Which of 8 crystals that contain lutetium has a Debye temperature of 421.3 K, within 8.0 K? The Debye temperature is calculated with r2SCAN in VASP, one candidate at a time.

Known values of the mean atomic mass for all candidates:

| candidate | mean atomic mass (u) |
|---|---|
| LuCuO3 (cubic perovskite) | 57.3 |
| LuNiBi (half-Heusler) | 147.5 |
| LuPd3 (Cu3Au type) | 123.6 |
| LuTlSe2 (R-3m) | 134.3 |
| LuH2 (fluorite) | 59.0 |
| LuAl2 (cubic Laves) | 76.3 |
| Lu3TlC (Pm-3m) | 148.3 |
| LuAu (CsCl type) | 186.0 |

For crystals that contain lutetium, earlier results link a higher mean atomic mass to a lower Debye temperature in most cases. The choice of the next candidate follows this trend.

The calculation for LuNiBi comes first and yields 269.6 K. Too low, so the search moves to a lower mean atomic mass. The choice is LuAl2, with 76.3 u, which gives 404.8 K. A straight line through the last two results puts the target at a mean atomic mass of about 67.6 u. Of the crystals left, LuH2 comes nearest (59.0 u) and gives 421.6 K. This crystal meets the target of 421.3 K within the tolerance and is the one that was looked for.